The question addressed is which biaxial strain in the (0001) plane gives MnGeO3 (R-3) a density of 5.635 g/cm³ to within 0.008 g/cm³. The answer comes from a series of rigid-ion Morse calculations in LAMMPS. Calculations are limited to a fixed set of settings, namely -1.5, -1, -0.5 and 0 %.

A first calculation at 0 % yields 5.536 g/cm³. It is known that stretching a crystal usually lowers its density. With the value so far too low, the workflow continues on the side this indicates and calculates −0.5 %, which yields 5.574 g/cm³. A straight line through the last two runs reaches the target at about −1.30 %. The nearest available setting is −1.5 %, which gives 5.652 g/cm³. With the target enclosed by the runs at −1.5 % and −0.5 %, a setting in between, −1 %, is chosen next. It gives 5.613 g/cm³. The search ends without a setting that satisfies the tolerance. Its best result comes from −1.5 %, at 5.652 g/cm³. Since the target of 5.635 g/cm³ falls between the values for the adjacent settings −1.5 % and −1 %, a linear estimate between them puts the matching setting near −1.28 %.